Aim: to find the share of S replaced by Te at which the mean nearest-neighbour distance of Cd6SeS5 (Cm) reaches 2.730 Å, within 0.010 Å. Method: PET-OMat-S calculations in UPET. The available settings are limited to 0, 40, 60, 80 and 100 %, and each run uses one of these.

Starting at 60 %, the calculation yields 2.672 Å. This is too low. As the direction is not yet known, a second run is made at 100 %, giving 2.808 Å. On a linear estimate the target lies at about 77 %. Of the settings available, 80 % is nearest. It gives 2.729 Å. This meets the target of 2.730 Å within the tolerance, and the search stops here.